Mean nearest-neighbour distance of Al4In2SbN5 (P3m1) as a function of biaxial strain in the (0001) plane

Using SIESTA with LDA, we search for the biaxial strain in the (0001) plane that brings the mean nearest-neighbour distance of Al4In2SbN5 (P3m1) to 2.012 Å within 0.001 Å. Calculations are available only at -2, -1, 0, +1 and +2 %.

Starting at 0 % gives 2.003 Å.

The value is too low. Since stretching a crystal usually moves its atoms apart, the next setting is +2 %, which gives 2.014 Å.

The target falls between 0 % and +2 %. The intermediate setting +1 % gives 2.008 Å.

No setting meets the target of 2.012 Å. It lies between the results for the neighbours +1 % and +2 %, both outside tolerance. +2 % comes closest, at 2.014 Å, and a straight line between the two gives about +1.7 %.